### Crystals of space group P3m1 that contain nitrogen with a desired density

The target is a density of 5.0 g/cm³ within 0.3 g/cm³. Candidates are 10 crystals of space group P3m1 that contain nitrogen, calculated successively with PBEsol in VASP.

Already known for all candidates is the mean atomic mass, shown below.

```
candidate    mean atomic mass (u)
AlIn4BN6                     48.4
Al3In3As4N2                  62.8
ZrTaNb4N6                    60.7
Y2AlInN4                     47.0
Al3AsN2                      30.6
HfTi2Mo3N6                   53.8
Hf3VC2N2                     79.8
Sc3Al3Ga2N8                  29.2
Hf2TaNbN4                    85.9
Li2CuN                       22.9
```

For crystals of space group P3m1 that contain nitrogen, earlier results link a higher mean atomic mass mostly to a higher density. This guides the selection.

The first candidate, Hf2TaNbN4, gives 13.1 g/cm³.

The value is too high. Al3AsN2, with a lower mean atomic mass (30.6 u), gives 3.8 g/cm³.

Too low. A higher mean atomic mass is needed, so Y2AlInN4 (mean atomic mass 47.0 u) is calculated, giving 5.1 g/cm³.

With this result, the crystal matching 5.0 g/cm³ is found.